This page tracks a search for the share of Al replaced by Ga that brings the band gap of Al4SbAs3 (Pmm2) to 0.781 eV within 0.009 eV, with each run done in GPAW 26.7.0 at the r2SCAN level. Because runs can only be done at 0, 25, 50, 75 and 100 %, the question has to be settled at one of these settings.

A first run at 25 % comes out at 1.144 eV. Because the result is too high and the trend is not yet known, a second calculation follows at 0 %, with 1.208 eV. That moved away from the target, so we turn around and try 75 %, which yields 0.786 eV. This meets the tolerance, and the search is finished.